This search looks for the biaxial strain in the (001) plane at which the minimum direct gap of LiC (Immm) comes to 3.646 eV, within 0.020 eV. Each run uses PBE in the unnamed code. Only the values -2, -1, 0, +1 and +2 % can be sampled in the calculations.

The first run, at 0 %, gives 3.571 eV. This is too low. One run does not show which way to go, so a second run is made at -2 %. It gives 3.407 eV. A straight line through the last two runs reaches the target at about +0.9 %. The nearest available setting is +1 %, which gives 3.652 eV. This meets the target of 3.646 eV within the tolerance. The search ends.